### Finding the pressure that gives Ti3Al (P6_3/mmc) the wanted volume per atom

Using LDA in ABINIT, we looked for the pressure at which the volume per atom of Ti3Al (P6_3/mmc) comes to 15.215 Å³, allowing a deviation of 0.030 Å³. Calculations are available only at 0, 1.5, 3 and 4.5 GPa, so the answer is limited to these settings.

We started at 0 GPa, which gives 15.580 Å³. Given that pressure lowers the volume per atom, a value that is too high points toward 1.5 GPa, and the run there gave 15.403 Å³.

A straight line through the last two runs reaches the target at about 3.1 GPa. The nearest available setting is 3 GPa, which gives 15.233 Å³. This lies within the tolerance around the target of 15.215 Å³, so the search ends after three runs.